Search for a wanted maximum atomic spin moment among crystals that contain yttrium

This memo describes a search among 12 crystals that contain yttrium for a crystal whose maximum atomic spin moment is 1.8 μB, within 0.1 μB. Each candidate is calculated in turn with PBEsol in VASP.

Earlier calculations give the mean nearest-neighbour distance of each candidate, as listed below.

```json
[
  {"candidate": "Y2AlNiO6 (R-3)", "mean nearest-neighbour distance (Å)": 1.9558},
  {"candidate": "ErYNi2Sb2 (P-4m2)", "mean nearest-neighbour distance (Å)": 2.7130},
  {"candidate": "Y3CrO6 (P-62m)", "mean nearest-neighbour distance (Å)": 2.0372},
  {"candidate": "NaY2FeO6 (R-3)", "mean nearest-neighbour distance (Å)": 1.9590},
  {"candidate": "LaYFe2O6 (I-42m)", "mean nearest-neighbour distance (Å)": 2.0173},
  {"candidate": "GdY3Ni4Sb4 (P-43m)", "mean nearest-neighbour distance (Å)": 2.7199},
  {"candidate": "YMn2Si2 (I4/mmm)", "mean nearest-neighbour distance (Å)": 2.4647},
  {"candidate": "YSc2TiO6 (P4/mmm)", "mean nearest-neighbour distance (Å)": 2.1377},
  {"candidate": "SrYTiB2O7 (R3)", "mean nearest-neighbour distance (Å)": 1.6029},
  {"candidate": "YZnFeO4 (R3m)", "mean nearest-neighbour distance (Å)": 1.9687},
  {"candidate": "Y2Fe2S3O3 (P-4m2)", "mean nearest-neighbour distance (Å)": 2.1337},
  {"candidate": "Y2MnIrPb2 (P-4m2)", "mean nearest-neighbour distance (Å)": 2.8885}
]
```

In earlier results for crystals that contain yttrium, the mean nearest-neighbour distance and the maximum atomic spin moment mostly rise together, so that a larger mean nearest-neighbour distance tends to mean a larger maximum atomic spin moment. The candidates are picked with this in mind.

1. The first candidate is YSc2TiO6, and its maximum atomic spin moment comes out at 1.1 μB.
2. That is too low. A candidate with a larger mean nearest-neighbour distance is needed, so YMn2Si2 (2.4647 Å) comes next and gives 1.8 μB.

That value is close enough to 1.8 μB, so this crystal is the one sought, found after two runs.